Matching a given band gap among crystals of four elements

Among 10 crystals of four elements, the one with a band gap of 0.5 eV, within 0.1 eV, is sought. Candidates are calculated one after another with r2SCAN, using VASP 6.6.1. These calculations used structures relaxed in advance with PBEsol. The following table gives the known mean atomic mass of every candidate.

\begin{tabular}{lr}
\hline
candidate & mean atomic mass (u) \\
\hline
Li12CrMoN8 (P-4m2) & 15.6 \\
Zr2TiGeO8 (C222) & 35.9 \\
KLiBi2O6 (R3) & 56.0 \\
TiNb2WO8 (Pmmm) & 45.5 \\
Zr2TiGeO8 (I-4) & 35.9 \\
Cu2AuSbO4 (P2/m) & 63.7 \\
SrZrTi2O6 (P4/mmm) & 37.1 \\
Ba2FeSnO6 (P4/mmm) & 54.5 \\
TiTa2VC4 (C2/m) & 63.6 \\
Zn3Hg2SeS4 (R3m) & 80.5 \\
\hline
\end{tabular}

Earlier results for crystals of four elements show that a higher mean atomic mass mostly goes with a smaller band gap. This tendency guided the choice of candidates.

1. The first calculation, for Zn3Hg2SeS4, yields a band gap of 0.2 eV.
2. Since the result is too low, Cu2AuSbO4 is chosen next for its lower mean atomic mass of 63.7 u. Its calculated value is 0.0 eV.
3. Contrary to the rule of thumb, Cu2AuSbO4 gives a value further from the target. The mean atomic mass is therefore not the sole factor, and the search goes on. Since the result is too low, KLiBi2O6 is chosen next for its lower mean atomic mass of 56.0 u. Its calculated value is 0.5 eV.

Its value lies within the tolerance, and it is thus the crystal sought.